### Finding the thickness of a film with (010) faces that gives Nb3CN2 (Amm2) a chosen work function

For Nb3CN2 (Amm2), we search for the thickness of a film with (010) faces that brings the work function to 4.251 eV, accepting any result within 0.003 eV. All runs use r2SCAN in VASP. Runs are available at 4.6, 9.1, 13.7 and 18.3 Å and at no other settings.

The search opens with a run at 18.3 Å, which gives 4.285 eV. With the first run at a limit of the range and its value too high, the remaining choices all lie on one side. The run at 13.7 Å yields 4.257 eV. The change was in the right direction but too small. Going further, to 9.1 Å, gives 4.250 eV. With this result inside the tolerance, we stop after three runs.